Matching a target minimum direct gap across crystals of three elements

Which of 17 crystals of three elements has a minimum direct gap of 0.74 eV, within 0.07 eV? We calculate the minimum direct gap one candidate at a time with LDA (VWN) in FLEUR. All structures come from a prior relaxation with PBEsol.

We start from the mean atomic mass, already known for all candidates:

| candidate | structure | mean atomic mass (u) |
|---|---|---|
| GaInP2 | R3m | 61.6 |
| Zr3Ge3N8 | R-3m | 43.1 |
| GeSiC2 | R3m | 31.2 |
| ZrHfS4 | P2_1/m | 66.3 |
| GaInO3 | R-3 | 46.5 |
| Zn2TeSe | R3m | 84.3 |
| FePI | Pmn2_1 | 71.2 |
| Al4InN5 | R-3m | 29.3 |
| SrTiO3 | Amm2 | 36.7 |
| Al3GaP4 | P-43m | 34.3 |
| CsGeBr3 | cubic perovskite | 89.1 |
| ZnCd2Se3 | P3m1 | 87.9 |
| Zr3Si3N8 | R-3m | 33.6 |
| GaInP2 | P-4m2 | 61.6 |
| Pb3TeSe2 | P-3m1 | 151.2 |
| RbAgO | P4/nmm | 69.8 |
| KMgP | P4/nmm | 31.5 |

Earlier results for crystals of three elements suggest a rule of thumb. If the mean atomic mass is higher, the minimum direct gap is mostly smaller, and this steers the search. Our first calculation, for GaInO3, yields 1.85 eV. Since the value is too high, we try ZnCd2Se3, which has a higher mean atomic mass (87.9 u). It gives 0.40 eV. Fitting a straight line to the last two results gives about 78.2 u for the mean atomic mass. The closest candidate left is Zn2TeSe (84.3 u), which yields 0.39 eV. For Zn2TeSe, the value goes the wrong way, which shows that the mean atomic mass is not all that counts. Since the value is too low, we try FePI, which has a lower mean atomic mass (71.2 u). It gives 0.76 eV. That makes this crystal the one we want, and we stop here.